The question addressed was at what biaxial strain in the (010) plane the minimum direct gap of GaAlP2 (Cm) would be 2.29 eV, with a tolerance of 0.02 eV. It was answered by a series of HSE06@PBE calculations in GPAW 26.7.0. These calculations were performed on structures relaxed in advance with PBE. Only the settings 0, +1, +2 and +3 % were accessible to the calculations.

The first run, at 0 %, gave 2.42 eV. Because the opening run sat at an extreme of the range and its result exceeded the target, the search continued from the one side left open. Setting +1 % was tried next and yielded 2.40 eV. Although the previous step moved towards the target, it fell short, and a run at +3 % followed. The result was 2.23 eV. A linear estimate from the last two runs placed the target near +2.3 %. The run was made at the closest available setting, +2 %, and gave 2.33 eV. Although the settings +2 % and +3 % were neighbours whose results enclosed the target of 2.29 eV, neither result fell within the tolerance. The nearest value, 2.33 eV, came from +2 %. A linear estimate between the two put the target at about +2.4 %.

All runs from the preceding account are collected in the table below, in chronological order.

| strain (%) | minimum direct gap (eV) |
|---|---|
| 0 | 2.42 |
| 1 | 2.40 |
| 3 | 2.23 |
| 2 | 2.33 |